The target is a volume per atom of 27.535 Å³ for Cs2InAgCl6 (Fm-3m), with a tolerance of 0.070 Å³. The setting varied is the pressure. Each run uses PET-OMat-S+D3(BJ) in UPET 0.3.1. Calculations are available only at 0, 0.5, 1, 1.5 and 2 GPa.

At 2 GPa, the first run gives 27.352 Å³.

A result that is too low calls for a change of setting. The change is chosen because pressure lowers the volume per atom. 1 GPa is taken next. It yields 28.096 Å³.

The runs at 1 GPa and 2 GPa lie on either side of the target. A run at 1.5 GPa follows. Its result is 27.706 Å³.

The target is 27.535 Å³. It lies between the results of 1.5 GPa and 2 GPa, which are next to each other. Neither is close enough. The best available setting is 1.5 GPa, giving 27.706 Å³. Interpolating between the two gives about 1.74 GPa.